You want to know which of 12 crystals that contain titanium comes to a mean nearest-neighbour distance of 2.495 Å, give or take 0.030 Å. I work through them one at a time with PET-OMat-S in UPET.

The mean atomic mass is known for all candidates, as listed below.

| candidate | mean atomic mass (u) |
|---|---|
| Ti3WSi8 (Cm) | 46.0 |
| TiMoC2 (P3m1) | 42.0 |
| HfTi (C2/m) | 113.2 |
| Ti3Co2Mo (Fmm2) | 59.6 |
| TiTaAl2 (P2/m) | 70.7 |
| Ti2NbAl12Mo (P4/mmm) | 38.0 |
| Ti3Hg (Cu3Au type) | 86.0 |
| Ti3PtSi3Ge (Pm) | 61.9 |
| HfTiMo2O8 (Pmmm) | 45.5 |
| TiWC2 (P3m1) | 63.9 |
| BaTiSe3 (P3m1) | 84.4 |
| Sr2TiTaO6 (P4/mmm) | 50.0 |

Earlier results for crystals that contain titanium show that those with a higher mean atomic mass mostly have a larger mean nearest-neighbour distance, and I use that to guide the choice.

The first candidate is TiTaAl2, with a mean nearest-neighbour distance of 2.866 Å. Too high, so I move to a lower mean atomic mass. Ti3WSi8 has 46.0 u and comes out at 2.493 Å. It falls within the tolerance, so this crystal is the one, found after two runs.